Target: a volume per atom of 10.697 Å³, within 0.030 Å³, for TaW2Mo3C6 (P3m1). Setting varied: biaxial strain in the (0001) plane. Method: PET-MAD-S 1.6 in UPET 0.3.1. Calculations are available only at -0.75, 0, +0.75 and +1.5 %.

A first calculation at 0 % returns 10.642 Å³. The value so far is too low. Since stretching a crystal usually gives it more volume, the next run uses +0.75 %, which gives 10.770 Å³. The settings 0 % and +0.75 % are neighbours, and the target of 10.697 Å³ falls between their results. Neither is within tolerance. The best available is 0 %, with 10.642 Å³. Interpolation between the two suggests about +0.32 %.